Using PW91 in SIESTA, we search for the share of Hf replaced by Ti that gives Zr3Hf3N4 (Cm) a lattice parameter c of 5.47 Å, within 0.01 Å. The settings available for the runs were 0, 33.3, 66.7 and 100 %, and no others.

The first run, at 0 %, gives 5.57 Å. Because the starting setting was already at the edge of the range, a result that is too high leaves the search with only one direction to move in. Trying 33.3 % next gives 5.51 Å. A straight line through the last two runs reaches the target at about 55 %. The nearest available setting is 66.7 %, which gives 5.45 Å. The results for 33.3 % and 66.7 %, two neighbouring settings, bracket the target of 5.47 Å, but each lies outside the tolerance. The nearest is the one for 66.7 %, which gives 5.45 Å. A straight line between the two results crosses the target at about 56 %.